We want a density of 4.967 g/cm³ for AlInSbAs (R3m), within 0.010 g/cm³. The setting to change is the biaxial strain in the (0001) plane. All runs are PBE calculations in VASP 6.6.1. We can only run the calculation at -3.6, -2.4, -1.2 and 0 %. No other settings are available.

The first run, at -2.4 %, gives 4.876 g/cm³.

With the value too low, and knowing that stretching a crystal usually lowers its density, we choose -3.6 %. This run gives 4.964 g/cm³. The value matches 4.967 g/cm³ within the tolerance, and no further run is needed.